At which strain along [0001] under uniaxial stress does CrAgS2 (R3m) have a uniaxial stress of −2.807 GPa? We accept a deviation of 0.300 GPa. The calculations use r2SCAN in VASP 6.6.1. The available settings are -2, -1, +1 and +2 %. No other values can be used.

The first run is at +1 %. It gives 1.345 GPa. The value so far is too high. Since more stretching needs more tensile stress, we move to −1 %. It gives −1.400 GPa. A straight line through the last two points crosses the target near −2.0 %. The closest setting we can run is −2 %. It gives −2.814 GPa. That meets the target of −2.807 GPa. No more runs are needed.